**Search for the pressure that gives ReMoSe4 (P-6m2) a target density of states near the Fermi level**

At which pressure does ReMoSe4 (P-6m2) have a density of states near the Fermi level of 0.571 states/eV per atom? A deviation of up to 0.005 states/eV per atom is accepted. The search uses r2SCAN+D3(BJ) calculations run in GPAW. The set of accessible settings is limited to 0, 1.5, 3, 4.5 and 6 GPa.

A first run at 0 GPa gives 0.604 states/eV per atom.

The first run used a setting at one end of the range. Its result was too high. Only settings on one side now remain. The next run uses 1.5 GPa. It gives 0.590 states/eV per atom.

The last two results define a straight line. It meets the target near 3.5 GPa. The next run is at 3 GPa, the nearest available setting, and gives 0.568 states/eV per atom.

The condition is fulfilled. No further runs are needed.